Among 12 crystals that contain copper, the aim is to find one whose bulk modulus equals 95.69 GPa to within 5.00 GPa. Candidates are calculated one after another with PET-OMat-S in UPET 0.3.1.

Earlier calculations give the volume per atom of each candidate, listed in the following table.

\begin{tabular}{lr}
\hline
candidate & volume per atom (Å³) \\
\hline
CoNiCuPt (P4mm) & 12.39 \\
Cu5AgSn6 (R-3) & 20.28 \\
Li4In2CoCu (R3m) & 15.30 \\
Cu6TeSCl2 (C2) & 18.43 \\
CuPbP2 (I-42d) & 22.84 \\
Al6CoCu2 (P-3m1) & 15.76 \\
AlCoCu (Pmmm) & 14.22 \\
LiCuS (P4\_2/mmc) & 14.42 \\
TaCu2Ru (P4/mmm) & 13.89 \\
CsCuCl3 (cubic perovskite) & 24.67 \\
ZnNiCuPt (Pmm2) & 13.02 \\
Y2TiCuO6 (P2\_1/m) & 11.67 \\
\hline
\end{tabular}

Within crystals that contain copper, earlier results link a larger volume per atom to a smaller value of bulk modulus in most cases. The candidates are chosen accordingly.

First, CuPbP2 is calculated, giving a bulk modulus of 62.99 GPa.

The result lies below the target. The search therefore moves to Cu5AgSn6, whose volume per atom is smaller at 20.28 Å³, and obtains 65.28 GPa.

This result is too low, so the next candidate has a smaller volume per atom: Al6CoCu2, with 15.76 Å³. It gives 97.83 GPa.

This crystal fulfils the condition, which concludes the search.